Which of these 12 films that contain gallium has a work function of 4.34 eV? We accept anything within 0.02 eV and check candidates one by one with PBE calculations in VASP 6.6.1.

Each candidate's mean nearest-neighbour distance is already known from earlier calculations, and the table collects them:

| candidate | crystal structure | film | mean nearest-neighbour distance (Å) |
|---|---|---|---|
| TiGaSb(100) | Fdd2 | 4.0 Å | 2.6342 |
| Ga2SbP(11-20) | R-3m | 5.6 Å | 2.5755 |
| Ga3Ni2(0001) | P-3m1 | 14.8 Å | 2.4533 |
| Ti3Al2Ga(001) | P2/m | 6.9 Å | 2.7708 |
| V3Ga(010) | Cmmm | 4.2 Å | 2.4303 |
| Ga2In3(100) | I4/mmm | 6.9 Å | 3.0227 |
| Ga4Ni3(001) | C2/m | 13.9 Å | 2.4137 |
| Ga4InSb2As3(010) | Imm2 | 6.4 Å | 2.5715 |
| Li5Ga6Ru5Ge4(110) | – | 11 Å, Ge at the surface | 2.5856 |
| GaCu6Sn(0001) | – | 9 Å, Ga at the surface | 2.6232 |
| Ga2AsP(110) | C2/m | 7.6 Å | 2.3787 |
| Lu2Ga3In3(111) | – | 10 Å, In at the surface | 2.9381 |

Earlier results for films that contain gallium show that those with a larger mean nearest-neighbour distance mostly have a smaller work function, and we use this to guide the choice.

The first candidate is Lu2Ga3In3(111), which gives 4.06 eV. As the result falls short of the target, Ti3Al2Ga(001), with a smaller mean nearest-neighbour distance of 2.7708 Å, is calculated next and gives 4.33 eV. That matches the target of 4.34 eV, and we can stop after two runs.